This section traces a search for the biaxial strain in the (001) plane at which the minimum direct gap of Si2CN4 (Aea2) equals 4.31 eV, within 0.01 eV, based on PBEsol calculations performed in SIESTA. The crystal structures entering these calculations had been relaxed with PBE in a prior step. It should be kept in mind that the calculations were restricted to -2, -1, 0, +1 and +2 %.

We begin at +1 %, where the calculation yields 4.21 eV. Being below the target, this result calls for a second run to fix the direction. At +2 %, the value is 4.20 eV. The direction of that step was wrong. Trying 0 % on the other side instead, the result is 4.22 eV.

The value approached the target but did not reach it. Moving on to -1 %, the result is 4.23 eV. The change was in the right direction but too small, so we go on to -2 % and obtain 4.31 eV. With the result now inside the tolerance, the search ends. It required five runs in all.